## ScIn3O6 (R3): finding the biaxial strain in the (0001) plane that gives a chosen minimum direct gap

At what biaxial strain in the (0001) plane does the minimum direct gap of ScIn3O6 (R3) reach 2.172 eV, within 0.007 eV? Calculations with PBE in Quantum ESPRESSO answer this question. The settings open to calculation are -3, -2, -1 and 0 %.

The first run, at 0 %, gives 2.112 eV.

With the first run at the edge of the range and its value too low, one side of the range is closed. The next run is at -1 %. Its value is 2.170 eV. This lies within the tolerance. The search ends here.